Exercise: which of 12 crystals of space group Pnma has an effective hole mass of 0.80 mₑ, within 0.10 mₑ? The effective hole mass is calculated with rVV10 in the unnamed plane-wave code, one candidate at a time.

Start from minimum direct gap, known for each candidate from earlier calculations.

| candidate | minimum direct gap (eV) |
|---|---|
| BiBrO | 2.75 |
| MoTeSe | 0.94 |
| BiTeBr | 1.15 |
| Te2C | 0.71 |
| CO2 | 6.36 |
| TeH4CN2 | 2.43 |
| Sn2S3 | 0.56 |
| H4CN2O | 4.89 |
| CS2 | 2.79 |
| H4CSN2 | 3.16 |
| H4SeCN2 | 2.76 |
| Se2C | 1.92 |

Guide: in earlier results for crystals of space group Pnma, the effective hole mass is mostly larger where the minimum direct gap is larger.

1. Candidate 1 is CS2, which gives 1.52 mₑ.
2. Since the value is too high, Se2C follows, its minimum direct gap being smaller at 1.92 eV. It yields 1.03 mₑ.
3. Linear estimate from the last two results: a minimum direct gap of about 1.51 eV. The closest remaining candidate is BiTeBr, at 1.15 eV. It gives 2.31 mₑ.
4. The result for BiTeBr moved away from the target, against the rule of thumb, so minimum direct gap is not all that counts. The search goes on. Since the value is too high, Sn2S3 follows, its minimum direct gap being smaller at 0.56 eV. It yields 0.81 mₑ.

The search ends here: this crystal is the one sought, after four runs.